## The volume per atom of Sc5AlN6 (C2/m) as a function of biaxial strain in the (001) plane

For Sc5AlN6 (C2/m), which biaxial strain in the (001) plane brings the volume per atom to 11.371 Å³, give or take 0.030 Å³? We find out by running PBE in Quantum ESPRESSO. Calculations can be done at 0, +1, +2 and +3 % and at no other settings.

Starting at 0 %, we obtain 11.028 Å³. So far the result is too low. We know that stretching a crystal usually gives it more volume. That points us to +1 %, and this run gives 11.203 Å³. Drawing a straight line through the last two results, we expect the target at about +2.0 %. At +2 %, the nearest setting we can use, the result is 11.381 Å³. This lands close enough to 11.371 Å³, and we stop.